**Finding the pressure at which NaMoS3 (cubic perovskite) attains a target density**

The question here is at which pressure the density of NaMoS3 (cubic perovskite) reaches 3.553 g/cm³, within 0.010 g/cm³. I answered it with LDA calculations in GPAW 26.7.0. I could run the calculations only at the following settings: 0, 1.5, 3 and 6 GPa.

A first run at 1.5 GPa resulted in 3.609 g/cm³. The last result was too high, and because pressure raises the density, the following run used 0 GPa. It returned 3.555 g/cm³. This falls within the tolerance, and the search was complete.